The biaxial strain in the (001) plane that gives AlB7N8 (Cm) a chosen band gap

At what biaxial strain in the (001) plane does the band gap of AlB7N8 (Cm) come to 3.64 eV, within a tolerance of 0.01 eV? Calculations with PBE in Quantum ESPRESSO are used to find out. For this question the available runs cover 0, +1, +2 and +3 % only.

Starting at +1 %, the calculation gives 3.69 eV.

That is above the target, but one run alone does not reveal the direction to take. A second run at +3 % yields 3.75 eV.

A straight line through the last two runs reaches the target at about −0.7 %. The nearest available setting is 0 %, which gives 3.64 eV.

With this the result falls inside the tolerance, so no further runs are needed.

The runs described above are listed in the table below in the order in which they were made.

```
strain (%)  band gap (eV)
1                    3.69
3                    3.75
0                    3.64
```